At which strain along [110] under uniaxial stress does the uniaxial stress of AlRu (CsCl type) reach -2.732 GPa, within 0.500 GPa? We answer this with calculations using r2SCAN in the unnamed plane-wave code. The available settings are -1.6, -0.8, +0.8 and +1.6 %, and runs can only be done at these values.

For a start, we try +0.8 %, which gives 2.471 GPa. The value so far is too high. Since more stretching needs more tensile stress, the next run uses -0.8 %, and it gives -2.574 GPa. Good, that lies within the tolerance of the target value. The search ends here.